Solution: tuning the mean nearest-neighbour distance of InCuO2 (R-3m) through the pressure

The task is to find the pressure that brings the mean nearest-neighbour distance of InCuO2 (R-3m) to 1.8788 Å within 0.0009 Å. I use LDA in SIESTA for each run. Runs are only possible at 0, 1.5, 3 and 6 GPa.

A first run at 0 GPa yields 1.8964 Å. With the value too high, I use the fact that pressure usually brings the atoms closer together and pick 1.5 GPa next. This gives 1.8917 Å.

The straight line through the last two runs crosses the target at about 5.6 GPa. I therefore calculate at 6 GPa, the nearest setting, which yields 1.8784 Å. That is close enough to the target of 1.8788 Å, and I stop.